This section describes a search among 13 crystals of three elements for a mean nearest-neighbour distance of 2.088 Å (tolerance 0.030 Å). Candidates were calculated sequentially with BEEF-vdW in VASP 6.6.1. The candidates and their known mean atomic mass are as follows.

| candidate | mean atomic mass (u) |
|---|---|
| W2SiGe3 (Amm2) | 102.28 |
| Lu2Y2O (P4/mmm) | 108.75 |
| CuBiS2 (I-42d) | 84.16 |
| Zn2SeS (C2/m) | 60.45 |
| AlCuPd2 (Heusler) | 75.84 |
| LuGaO3 (cubic perovskite) | 58.54 |
| AgPtMo2 (Pmm2) | 123.71 |
| CdHgO2 (Pmmn) | 86.25 |
| TaWGe (P4/nmm) | 145.81 |
| InBSb2 (P3m1) | 92.29 |
| AgAuBi8 (C222) | 197.67 |
| ZnGa3N4 (P-43m) | 41.32 |
| CdCN2 (R-3m) | 38.11 |

Previous results for crystals of three elements show a general tendency for the mean nearest-neighbour distance to be larger when the mean atomic mass is higher, and candidates were chosen with this in mind.

We began with CuBiS2, obtaining a mean nearest-neighbour distance of 2.464 Å. The value lies above the target. The next candidate, CdCN2, has a lower mean atomic mass of 38.11 u and yields 1.532 Å. From the last two results, a linear estimate gives a mean atomic mass of approximately 65.58 u. Among the candidates not yet calculated, Zn2SeS (60.45 u) is nearest, and its value is 2.553 Å. A linear estimate from the two most recent results places the target near a mean atomic mass of 50.28 u. The nearest remaining candidate is LuGaO3, with 58.54 u, which yields 2.075 Å. This crystal meets the requirement, and no further candidates were examined.